At which biaxial strain in the (001) plane does the isotopically pure lattice thermal conductivity at 300 K of BeTe (zinc blende) reach 156.8 W/(m K), within 1.0 W/(m K)? Calculations with PBEsol in GPAW answer this. Sampling is restricted to 0, +0.75, +1.5 and +2.25 %, with nothing in between.

With 0 % as the starting point, the value is 173.0 W/(m K). Too high: that was the outcome of the first run, made at the end of the available range. With the search now confined to one side, +1.5 % is tried next and gives 156.3 W/(m K). This falls within the tolerance, so the search for 156.8 W/(m K) ends with two runs. Between the runs, an interpolation places exactly 156.8 W/(m K) at about +1.455 %.